Picking one of the crystals that contain platinum by its formation energy

Which of 12 crystals that contain platinum has a formation energy of -0.5671 eV/atom, within 0.0200 eV/atom? The formation energy is calculated with RPBE in VASP, one candidate at a time.

From previous calculations, the volumes per atom of the candidates are:

| candidate | structure | volume per atom (Å³) |
|---|---|---|
| Ni2PdPtSi4 | Pm | 14.041 |
| CoNi2Pt2Si4 | P3m1 | 14.664 |
| FeNi2Pt | P3m1 | 13.005 |
| Ti2CoPt | P4/mmm | 14.896 |
| Ni2Pt2IrSi4 | P3m1 | 15.446 |
| Co2Ni2Pt3Ru | P4mm | 13.386 |
| Ga2Pt | antifluorite | 18.574 |
| Ni3Pt3SiGe2 | Pm | 14.164 |
| YPt5 | P6/mmm | 18.720 |
| Ni2Pt2MoSi4 | P3m1 | 15.536 |
| Fe2Co3Pt3 | P-4m2 | 13.449 |
| NiCu6Pt | Fm-3m | 12.780 |

The choice is guided by a trend seen earlier for crystals that contain platinum. Those with a larger volume per atom mostly show a lower formation energy.

The first candidate is Ni2Pt2IrSi4, with a formation energy of -0.3201 eV/atom. The result is too high. We move to a crystal with a larger volume per atom, Ga2Pt (18.574 Å³), which gives -0.5715 eV/atom. This crystal is the one that was looked for, so the search stops here.